## Which thickness of a film with (110) faces gives ZnAlPd (half-Heusler) the mean nearest-neighbour distance we want

At what thickness of a film with (110) faces does the mean nearest-neighbour distance of ZnAlPd (half-Heusler) come to 2.5212 Å (within 0.0010 Å)? To find out, we ran MACE-MPA-0 calculations in MACE 0.3.16. Runs can only be done at the following settings: 4.1, 6.2, 8.3 and 10.4 Å.

We start at 8.3 Å and get 2.5242 Å. That is too high, and from one run we cannot tell which way to go, so the second run is at 10.4 Å. It gives 2.5337 Å.

That moved away from the target, so we switch to the other side and try 4.1 Å. The result is 2.4934 Å. With 4.1 Å and 8.3 Å on either side of the target, 6.2 Å is the natural next step. It gives 2.5217 Å. That lands within the tolerance, so we are done after four runs.